For Zr3Hf4C3N4 (I4mm), we look for the strain along [100] under uniaxial stress that brings the density to 10.584 g/cm³, allowing a deviation of 0.010 g/cm³, and we do so by running PET-MAD-S 1.6 calculations in UPET 0.3.1. We should keep in mind that runs are possible only at -2, -1, 0, +1 and +2 %.

Our first run is made at +1 % and returns 10.427 g/cm³.

So far the result is too low. Physics tells us that stretching a crystal usually lowers its density, and following that hint we move to -1 %, where the value comes out at 10.534 g/cm³.

The straight line through the two most recent runs crosses the target at about -1.9 %. Taking the closest available setting, -2 %, we find 10.589 g/cm³.

That falls within the tolerance, so no further runs are needed, and the search is complete after three runs.

To summarise the procedure, the table lists every run described so far, in the sequence in which it was performed.

| strain (%) | density (g/cm³) |
|---|---|
| 1 | 10.427 |
| -1 | 10.534 |
| -2 | 10.589 |